The aim was a lattice parameter a of 3.5008 Å for TiCo2Mo2Si3 (Cmcm), with a tolerance of 0.0010 Å, reached by varying the pressure. All runs were done in GPAW 26.7.0 at the PBE level. Runs were available for 0, 2, 4 and 6 GPa, and only for these.

A first run was made at 0 GPa. It gave 3.5107 Å. The value so far was too high. Because pressure usually shortens the lattice parameters, the next run used 4 GPa, which gave 3.4916 Å. From the last two runs, a linear estimate placed the target near 2.1 GPa. Since 2 GPa was the closest available setting, it was used, giving 3.5008 Å. Since this met the target within the tolerance, the search was complete after three runs.